Candidates from a set of 12 crystals that contain indium are calculated one at a time with r2SCAN in VASP 6.6.1, until one shows a band gap of 1.62 eV within 0.10 eV. A relaxation with PBEsol provides the crystal structures used here.

The table below lists the mean atomic mass of each candidate, which is known beforehand.

```json
[
  {"candidate": "In2SbAs (Cm)", "mean atomic mass (u)": 107},
  {"candidate": "ScIn3O6 (R3)", "mean atomic mass (u)": 49},
  {"candidate": "YGa2InO6 (R3)", "mean atomic mass (u)": 44},
  {"candidate": "GaInS2 (Pmn2_1)", "mean atomic mass (u)": 62},
  {"candidate": "Sc2GaInB2N6 (C2)", "mean atomic mass (u)": 32},
  {"candidate": "LiInSe2 (I4_1/amd)", "mean atomic mass (u)": 70},
  {"candidate": "In5TlBi6 (P-4m2)", "mean atomic mass (u)": 169},
  {"candidate": "InAg9AuSb (Pm)", "mean atomic mass (u)": 117},
  {"candidate": "Ga3In2As5 (R3m)", "mean atomic mass (u)": 81},
  {"candidate": "AlInO3 (R-3c)", "mean atomic mass (u)": 38},
  {"candidate": "In3Ni2Au (Cccm)", "mean atomic mass (u)": 110},
  {"candidate": "Y2Ga3InN6 (P31m)", "mean atomic mass (u)": 49}
]
```

For crystals that contain indium, earlier results link a higher mean atomic mass to a smaller band gap in most cases, which directs the search.

1. We start with LiInSe2, whose band gap comes out at 0.71 eV.
2. The value falls short of the target, and we choose YGa2InO6, whose mean atomic mass is lower at 44 u. It gives 3.07 eV.
3. The last two results place the target at a mean atomic mass of about 60 u on a straight line. Nearest among the remaining crystals is GaInS2 (62 u), which gave 1.64 eV.

This crystal meets the requirement, and no further candidates need checking.